I want to find the pressure at which YN (rock salt) has a density of 5.93 g/cm³, within 0.01 g/cm³. For this, I run PBEsol calculations in the unnamed plane-wave code. I can run the calculations only at the following settings: -2, -1, 0, 0.3, 3, 5, 7.5 and 10 GPa.

I start at 0 GPa. The result is 5.97 g/cm³. The last run left the value too high. Given that pressure raises the density, the next setting should be -1 GPa. With it I get 5.93 g/cm³. With this the target is met, and I close the search after two runs.